Looking among crystals that contain sulfur for a set effective electron mass

One at a time, 13 crystals that contain sulfur are calculated with LDA in SIESTA 5.4.2 until one has an effective electron mass of 0.341 mₑ, within 0.020 mₑ. Relaxation of the structures was done first, with PBEsol. The table lists the minimum direct gap for each candidate, taken from earlier calculations.

| candidate | minimum direct gap (eV) |
|---|---|
| Zn3BeSeS3 (R3m) | 2.0 |
| Al2AgAuS4 (P222_1) | 1.4 |
| Al2HgS4 (spinel) | 1.5 |
| In2CdS4 (I-4) | 1.5 |
| Mg2Cd4Te3S3 (P3m1) | 0.3 |
| KInP2S7 (C2) | 1.9 |
| RbInS2 (I-42d) | 1.8 |
| Ga2AgAuS4 (P222_1) | 0.5 |
| NaLiS2 (C2/m) | 1.6 |
| Zn2CdHgS4 (P3m1) | 0.7 |
| CsInS2 (I-42d) | 1.9 |
| Al2CdS4 (spinel) | 2.5 |
| Ge2TeS (Cm) | 0.5 |

Earlier results suggest a rule for crystals that contain sulfur. Those with a larger minimum direct gap mostly show a larger effective electron mass, and the next candidate is picked accordingly.

For Al2AgAuS4, the first candidate, the effective electron mass is 0.184 mₑ. Below the target, so the search moves to a larger minimum direct gap. RbInS2, with 1.8 eV, gives 0.298 mₑ. A straight line through the last two results puts the target at a minimum direct gap of about 2.0 eV. Of those left, Zn3BeSeS3 comes nearest (2.0 eV) and gives 0.178 mₑ. Against the rule of thumb, Zn3BeSeS3 ends up further from the target. Clearly minimum direct gap is not the only factor. The search goes on. Since the value is too low, Al2CdS4 is chosen for its larger minimum direct gap of 2.5 eV. Its result is 0.349 mₑ. Having found the crystal that meets the target, the search stops after four runs.